Among 10 crystals of space group Pm, one is sought whose band gap equals 1.85 eV to within 0.10 eV. Calculations with HSE06@PBE in GPAW 26.7.0 are made for a single candidate at a time. The crystal structures were relaxed beforehand with r2SCAN, a different method from the one used for the values here.

The candidates, with their previously known mean atomic masses, are these:

\begin{tabular}{lr}
\hline
candidate & mean atomic mass (u) \\
\hline
Al2Ga3InAs6 & 69 \\
Ga2In2AsP3 & 67 \\
Al2GaIn3As6 & 76 \\
ZrHfSnPb3O9 & 77 \\
CsRb3As4O8 & 51 \\
TaNb3O10 & 44 \\
AlGa2As3 & 65 \\
Ga4AsP3 & 56 \\
ZnCd3Se4 & 90 \\
AlGa4In3P8 & 56 \\
\hline
\end{tabular}

Previous results show a tendency, within crystals of space group Pm, for a higher mean atomic mass to go with a smaller band gap. This informs the order in which candidates are examined.

1. A first calculation, for AlGa2As3, returns 1.66 eV.
2. This is too low, so a crystal with a lower mean atomic mass comes next: Ga4AsP3, whose mean atomic mass is 56 u. It gives 1.91 eV.

This crystal is therefore the one being looked for.